Screening crystals that contain aluminium for a target shear modulus

I want to find which of the 13 crystals that contain aluminium reaches a shear modulus of 33.5 GPa, within 3.0 GPa. To answer this I calculate one candidate at a time with PBEsol in VASP. For each candidate, the formation energy is known from earlier calculations:

| candidate | structure | formation energy (eV/atom) |
|---|---|---|
| Al5InAs6 | Pmm2 | -0.3879 |
| Al2Ru | P4/mmm | -0.4688 |
| Al2SbAs | P-4m2 | -0.2379 |
| Al4Ga2Sb3P3 | Pm | -0.2301 |
| AlInO3 | R3c | -2.3622 |
| NaAlSi | P4/nmm | -0.0937 |
| AlGaS3 | Cc | -0.8703 |
| GaAlN2 | Cm | -1.0679 |
| Al4GaP5 | I-4 | -0.5387 |
| MgZnAl4Te8 | F-43m | -0.4269 |
| AlNiPt | I4mm | -0.6467 |
| ScAl2InS6 | R3 | -1.1454 |
| AlGa4As2P3 | R3m | -0.3914 |

Earlier results for crystals that contain aluminium show that those with a higher formation energy mostly have a lower shear modulus. This relation guides the choice among the candidates.

I began with AlInO3. Its shear modulus comes out as 101.8 GPa. Above the target, so next comes GaAlN2, whose formation energy is higher at -1.0679 eV/atom. It gives 112.9 GPa. With GaAlN2 the result moved away from the target. So formation energy alone does not settle it, and I continue. Since the result is above the target, I picked a crystal with a higher formation energy: NaAlSi, at -0.0937 eV/atom. It gives 20.6 GPa. A straight line through the last two results puts the target at a formation energy of about -0.2299 eV/atom. Of the remaining candidates, Al4Ga2Sb3P3 comes nearest (-0.2301 eV/atom), and it gives 36.4 GPa. The result meets the target value 33.5 GPa, so this is the crystal I was looking for.